Search over the biaxial strain in the (0001) plane for BaVSe3 (P6_3/mmc), target volume per atom 25.6 Å³, tolerance 0.1 Å³. Method PET-OMat-S, program UPET. Only the following settings are open for runs: -1, 0, +1 and +2 %.

At -1 % the first run gives 25.3 Å³. So far the value is too low. The next run uses +1 %, chosen because stretching a crystal usually gives it more volume. It gives 26.0 Å³.

Straight-line estimate: -0.1 %. Next run at the nearest available setting, 0 %. Result 25.6 Å³. That meets the target 25.6 Å³ within tolerance. Search stopped after three runs.